### Finding the biaxial strain in its plane at which SnPbO2 (single layer) reaches a target band gap

At what biaxial strain in its plane is the band gap of SnPbO2 (single layer) equal to 2.26 eV, within 0.02 eV? We answer with LDA runs in VASP. All crystal structures had first been relaxed with PBE. The search is restricted to 0, +0.8, +1.6 and +3.2 %, since no other settings can be run.

Run 1, at +1.6 %, gives 2.15 eV.

One run below the target fixes no direction, so a second is made at +3.2 %, giving 1.96 eV.

Drawing a straight line through the last two points puts the target near +0.67 %. We run the nearest setting, +0.8 %, and get 2.25 eV.

Close enough to 2.26 eV, within the tolerance. Done.

The complete sequence of runs is given in the table that follows.

| strain (%) | band gap (eV) |
|---|---|
| 1.6 | 2.15 |
| 3.2 | 1.96 |
| 0.8 | 2.25 |